## A crystal with the wanted band gap among crystals that contain gallium

You want to know which of 10 crystals that contain gallium comes to a band gap of 2.2 eV, give or take 0.2 eV. I work through them one at a time with LAK in VASP. These values use structures that I first relax with PBE. Here is the known mean atomic mass of every candidate.

| candidate | mean atomic mass (u) |
|---|---|
| Ca2Ga3Ag3 (Pm) | 76.6 |
| GaAlP2 (P3m1) | 39.7 |
| YGa3N4 (P-6m2) | 44.3 |
| YGaN2 (P4/mmm) | 46.7 |
| AlGa3O6 (Cm) | 33.2 |
| Ga4InAs5 (R3m) | 76.8 |
| Ga5As2PN2 (Cm) | 55.7 |
| Al2GaBN4 (Pm) | 23.8 |
| BaLiGaF6 (P-31c) | 36.4 |
| GaInO3 (R32) | 46.5 |

The choice follows a trend from earlier results for crystals that contain gallium: a higher mean atomic mass mostly comes with a smaller band gap.

AlGa3O6 goes first, at 3.4 eV. The value is too high. Next is YGa3N4, with a higher mean atomic mass of 44.3 u, and it gives 0.5 eV. A linear estimate places the target at a mean atomic mass near 37.8 u. Among the remaining crystals, BaLiGaF6 with 36.4 u is closest. It gives 6.8 eV. The linear estimate from the last two results points to a mean atomic mass of about 42.2 u. GaAlP2 is nearest among those left, with 39.7 u, and comes out at 2.2 eV. That is within the tolerance, so this is the crystal the search was for.